### Which of the crystals of space group R-3m has the wanted basal-plane thermal expansion coefficient at 300 K

The search covers 13 crystals of space group R-3m, looking for a basal-plane thermal expansion coefficient at 300 K of 35.67 ×10⁻⁶/K give or take 1.00 ×10⁻⁶/K. Each candidate is calculated in turn, with PBEsol in VASP.

The table lists the shear modulus for each candidate, taken from earlier calculations.

| candidate | shear modulus (GPa) |
|---|---|
| K4BeP2 | 8.8 |
| GaSb | 28.7 |
| KYO2 | 54.0 |
| YCuO2 | 35.5 |
| Ir | 191.8 |
| RbBiS2 | 23.7 |
| CdCN2 | 24.2 |
| RbLaO2 | 36.7 |
| GaAgO2 | 48.9 |
| RbScS2 | 32.3 |
| K4CdAs2 | 7.8 |
| LiYTe2 | 22.2 |
| SrCN2 | 15.0 |

Earlier results suggest a rule for crystals of space group R-3m. Those with a higher shear modulus mostly show a smaller basal-plane thermal expansion coefficient at 300 K, and the next candidate is picked accordingly.

The search starts with RbBiS2, whose basal-plane thermal expansion coefficient at 300 K comes out at 18.75 ×10⁻⁶/K. The result falls short. Choosing a lower shear modulus leads to K4BeP2 (8.8 GPa), which gives 31.87 ×10⁻⁶/K. Since the value is too low, K4CdAs2 is chosen for its lower shear modulus of 7.8 GPa. Its result is 35.44 ×10⁻⁶/K. That result meets the target of 35.67 ×10⁻⁶/K, and the search stops after three runs.